The lattice parameter a of Cu3Rh (Cmmm) was to be brought to 5.47 Å, within 0.02 Å, by choosing the share of Cu replaced by Ag. Each run used PBEsol in VASP 6.6.1. Runs were possible only at 0, 33.3, 66.7 and 100 %.

A first calculation at 33.3 % returned 5.29 Å.

Too low, but one point did not fix the direction. A second run at 100 % gave 5.70 Å.

A straight line through the last two runs reached the target at about 63 %. The nearest available setting, 66.7 %, gave 5.47 Å.

The result fell inside the tolerance, so no further runs were made. The search took three runs.